# A target electron affinity among sheets that contain tin

Among 8 sheets that contain tin, we look for one with an electron affinity of 4.5 eV, to within 0.1 eV. Candidates are calculated one after another with rVV10 in VASP 6.6.1.

For each candidate, the band gap is already available from previous calculations:

| candidate | form | band gap (eV) |
|---|---|---|
| GeSnF4 | 2 layers | 3.8 |
| GeSnSb4Se8 | 2 layers | 0.2 |
| GeSnI2Br2 | 3 layers | 1.6 |
| SnS | single layer | 1.5 |
| SnS2 | single layer | 1.4 |
| PtSnSe4 | 4 layers | 0.3 |
| SnO | 4 layers | 1.7 |
| SnSb2Te4 | parallel, Te over Te | 0.5 |

Among sheets that contain tin, a larger band gap has mostly gone with a smaller electron affinity in earlier results. The search uses this as a guide.

First candidate: SnS, with 3.2 eV. The last result is too low, so the next candidate has a smaller band gap: GeSnSb4Se8, with 0.2 eV. It gives 5.1 eV. A line through the last two points meets the target at a band gap of about 0.6 eV. SnSb2Te4, with 0.5 eV, lies closest and yields 4.5 eV. With 4.5 eV, SnSb2Te4 fulfils the condition after three runs.